The task is to find the strain along [11-20] under uniaxial stress that gives W3MoSe6S2 (P3m1) a minimum direct gap of 1.15 eV. The result may differ from the target by 0.01 eV. Each run uses PBE+D3(BJ) in GPAW. The available settings are limited to -2.4, -1.2, 0, +1.2 and +2.4 %.

The search starts at -1.2 %. The result is 1.27 eV. This is too high. With one run, the right direction is unknown. The second run uses -2.4 %. Its result is 1.33 eV.

The last two runs define a straight line. That line meets the target at about +1.2 %. The next run is at the nearest available setting, +1.2 %, and gives 1.14 eV. This value, 1.14 eV at +1.2 %, lies within the tolerance. The search ends here after three runs.